Among 13 crystals of three elements, which one has a density of 2.130 g/cm³ to within 0.200 g/cm³? I find out by calculating candidates one by one with rigid-ion Morse, in LAMMPS.

Each candidate's mean atomic mass is given below. These values are known before the search starts.

```
candidate,mean atomic mass (u)
Sr3MgO4 (P4/mmm),44
MgZn5O6 (P31m),37
ZrSiO4 (Pmma),31
GeSnO4 (P-42_1m),43
Mg5Zn2O7 (C2/m),26
Al4SiO8 (C2/m),20
MgZn2O3 (Cmc2_1),34
CaFe2O4 (Cmcm),31
Li8SiO6 (P6_3cm),12
MgZn4O5 (I4/mmm),37
Mg3ZnO4 (P-3m1),25
CaMgO2 (Fd-3m),24
SiGeO4 (Cc),27
```

In earlier results for crystals of three elements, crystals with a higher mean atomic mass mostly had a higher density. I rely on this when picking the next candidate. GeSnO4 comes first and gives 6.649 g/cm³. To bring the value down I take Al4SiO8, whose mean atomic mass of 20 u is lower. It yields 3.651 g/cm³. That is too high, so I turn to a crystal with a lower mean atomic mass: Li8SiO6, whose mean atomic mass is 12 u. It gives 2.149 g/cm³. So this is the crystal the search was meant to find.